At which share of Ba replaced by Sr does the lattice parameter a of Ba3ZrTi2O9 (P-3m1) reach 5.6060 Å? A deviation of 0.0050 Å is allowed. The runs use PBEsol in ABINIT. The settings at which a calculation may be performed are restricted to 0, 33.3, 66.7 and 100 %.

A first calculation at 0 % gives 5.7108 Å.

The first value was too high. It came from a setting at the end of the range. Every other setting lies on the same side. We try 33.3 % and get 5.6757 Å.

A straight line through the last two runs reaches the target at about 99 %. The nearest available setting is 100 %. It gives 5.6039 Å.

The result 5.6039 Å at 100 % is close enough to 5.6060 Å. It took three runs to get there.